We want to find, among 16 crystals of four elements, one with a maximum zone-centre phonon frequency without LO shift of 915.55 cm⁻¹ give or take 30.00 cm⁻¹. Each candidate is calculated in turn using MACE with MACE-MPA-0.

Here is the mean nearest-neighbour distance for each candidate, as found in earlier calculations.

```
candidate     structure  mean nearest-neighbour distance (Å)
Al2Co2CuPt        P-4m2                                2.466
GaIn5As5N          P3m1                                2.530
KSn2BiO6          Fm-3m                                2.203
Co2Cu3AgSn2        Amm2                                2.619
Cs2La2Sb2O         Imm2                                2.890
GdYH2O4              Pm                                1.637
Y2PTe2O           P-3m1                                2.659
Nb2Co2SiGe        P-4m2                                2.468
Li2NbOsS6           R-3                                2.392
Fe3Ni2Ir4Si3      P-3m1                                2.409
CoIr2RuSi8         P4mm                                2.408
TiGe2SnO6        P4/mmm                                2.106
Zn2Co6SeC        P4/mmm                                2.092
HfTi2NbN4          Pmm2                                2.148
Ti2TaWN4           P3m1                                2.155
La2LuScO6            Pm                                2.143
```

For crystals of four elements, earlier calculations suggest that as mean nearest-neighbour distance rises, maximum zone-centre phonon frequency without LO shift tends to fall. The choice of the next candidate follows this trend. To begin, we calculate Ti2TaWN4 and obtain 520.66 cm⁻¹. We need to go up, so we try TiGe2SnO6, whose mean nearest-neighbour distance of 2.106 Å is smaller. The calculation gives 808.95 cm⁻¹. Below target. Going to a smaller mean nearest-neighbour distance, we calculate Zn2Co6SeC (2.092 Å) and get 915.75 cm⁻¹. Since the value is within the tolerance, this is the crystal the search was meant to find.